What we want is the strain along [111] under uniaxial stress at which SrGe2PbO6 (Fm-3m) has a minimum direct gap of 0.83 eV, give or take 0.01 eV. To find it, we run rSCAN calculations in VASP 6.6.1. Before any of these calculations, the crystal structures had been relaxed with HSE06, which is another method. Before guessing, remember that the setting can only be -1.5, -0.75, 0, +0.75 and +1.5 %, because those are the runs we are able to do.

Our first run is at 0 %, and it returns 0.77 eV.

That's too low, and from one run we can't tell which way to move, so the next run is at +0.75 %. It gives 0.70 eV.

If the change were linear, the target would be at about -0.64 %. Nearest to that is -0.75 %, and the run there gives 0.83 eV.

Here the result is inside the tolerance, and the search is done after three runs.

Now lining up the runs in the order they were made gives the following table.

```
strain (%),minimum direct gap (eV)
0,0.77
0.75,0.70
-0.75,0.83
```